Crystals that contain lead: picking a crystal with the desired degree of spin polarisation near the Fermi level

The target is a degree of spin polarisation near the Fermi level of 14 %, with a tolerance of 2 %, among 8 crystals that contain lead. Each candidate is calculated separately with MS2 in VASP. All geometries come from an earlier relaxation with PBEsol. Here is the mean atomic mass for all candidates, which was known beforehand.

| candidate | mean atomic mass (u) |
|---|---|
| LuFe2Pb2 (I4/mmm) | 140.2 |
| Co3Pb2 (R-3m) | 118.2 |
| MnCoPb (half-Heusler) | 107.0 |
| LaFe2Pb2 (I4/mmm) | 133.0 |
| ZrRuPb2O6 (Amm2) | 70.3 |
| MnGa2PbO6 (P-6m2) | 49.8 |
| Fe3Pb2 (R-3m) | 116.4 |
| TiVCu3Pb3 (P4mm) | 113.9 |

Among crystals that contain lead, a higher mean atomic mass has mostly gone with a lower degree of spin polarisation near the Fermi level in earlier results, so the next candidate is chosen accordingly.

1. I started with MnCoPb and got a degree of spin polarisation near the Fermi level of 65 %.
2. That is too high, so the next pick has a higher mean atomic mass: LuFe2Pb2, with 140.2 u. It gives 13 %.

With this result inside the tolerance, the search is complete after two runs.